The volume per atom of Li2TaNbO6 (R-3) depends on the biaxial strain in the (0001) plane. Using SevenNet-l3i5 in SevenNet, we search for the setting that brings it to 11.13 Å³, within 0.02 Å³. The setup permits calculations at -0.8, 0, +0.8 and +1.6 %, and no other values can be chosen.

A first calculation is made at 0 %. The result is 11.03 Å³. The value obtained so far is too low. Since stretching a crystal usually gives it more volume, the next run uses +1.6 %, which gives 11.25 Å³. From the last two runs, a linear estimate gives about +0.73 %. The next run is made at +0.8 %, the setting closest to it, with the result 11.14 Å³. Since this is within the tolerance, the search is complete.